**The pressure at which ZrGePb2N4 (Cm) reaches a target lattice parameter a**

Using PBEsol in VASP 6.6.1, we look for the pressure at which the lattice parameter a of ZrGePb2N4 (Cm) comes to 9.19 Å, with a tolerance of 0.02 Å. Only the settings 0, 5, 10, 15 and 20 GPa are open to us for calculations.

The search starts at 5 GPa, where the result is 9.50 Å.

So far the result is too high. We know that pressure usually shortens the lattice parameters. This points to 10 GPa, which yields 9.38 Å.

A linear estimate from the last two points puts the target at about 17.9 GPa. The closest setting available is 20 GPa, and it yields 9.19 Å.

The search stops here, with three runs in total, because this value matches 9.19 Å closely enough.